We want to find the biaxial strain in the (0001) plane that brings the density of Zr2SN2 (P-3m1) to 5.78 g/cm³, give or take 0.02 g/cm³, using PBEsol in Quantum ESPRESSO. Runs can be done at -1.5, 0, +1.5 and +3 %, but not at any setting in between or beyond.

The search begins at 0 %, with a result of 5.66 g/cm³. Physics helps here: stretching a crystal usually lowers its density. As the current value is too low, we move to -1.5 %. The result is 5.77 g/cm³. That falls close enough to 5.78 g/cm³, and the search is done.